At which pressure does the density of CaHfO3 (cubic perovskite) come to 6.533 g/cm³, within 0.020 g/cm³? Calculations with PBE in GPAW 26.7.0 answer this. Results are available for 0, 3, 6, 9 and 12 GPa, and nowhere in between.

Starting at 12 GPa gives a value of 6.736 g/cm³.

It is known that pressure raises the density. With the current value too high, the next setting is 6 GPa, and it gives 6.540 g/cm³. That result is close enough to 6.533 g/cm³, and the search stops after two runs.